The target is a minimum optical phonon frequency of 61.25 cm⁻¹ within 3.00 cm⁻¹. Candidates are 10 crystals with the wurtzite structure, calculated successively with PBEsol in SIESTA.

Each candidate's mean atomic mass is available beforehand:

```json
[
  {"candidate": "GaSb", "mean atomic mass (u)": 95.74},
  {"candidate": "GeSn", "mean atomic mass (u)": 95.67},
  {"candidate": "MgSe", "mean atomic mass (u)": 51.64},
  {"candidate": "AlP", "mean atomic mass (u)": 28.98},
  {"candidate": "AlSb", "mean atomic mass (u)": 74.37},
  {"candidate": "BN", "mean atomic mass (u)": 12.41},
  {"candidate": "ZnTe", "mean atomic mass (u)": 96.49},
  {"candidate": "HgTe", "mean atomic mass (u)": 164.09},
  {"candidate": "CdTe", "mean atomic mass (u)": 120.00},
  {"candidate": "InBi", "mean atomic mass (u)": 161.90}
]
```

Guided by earlier results, in which crystals with the wurtzite structure with a higher mean atomic mass mostly show a lower minimum optical phonon frequency, the search proceeds accordingly. GaSb is tried first, with a minimum optical phonon frequency of 37.14 cm⁻¹. To raise the result, the next candidate has a lower mean atomic mass: GeSn at 95.67 u, yielding 36.70 cm⁻¹. GeSn departs from the expected trend, moving away from the target. Factors beyond the mean atomic mass matter, and the search continues. Since the value lies below the target, we turn to AlSb, whose mean atomic mass is lower at 74.37 u. It gives 45.63 cm⁻¹. A straight line through the last two results puts the target at a mean atomic mass of about 37.11 u. Of the remaining candidates, AlP (28.98 u) comes nearest and gives 98.10 cm⁻¹. Joining the last two results by a straight line gives a mean atomic mass of about 60.86 u for the target. MgSe, with 51.64 u, is nearest and gives 61.43 cm⁻¹. This crystal meets the target of 61.25 cm⁻¹, ending the search after five runs.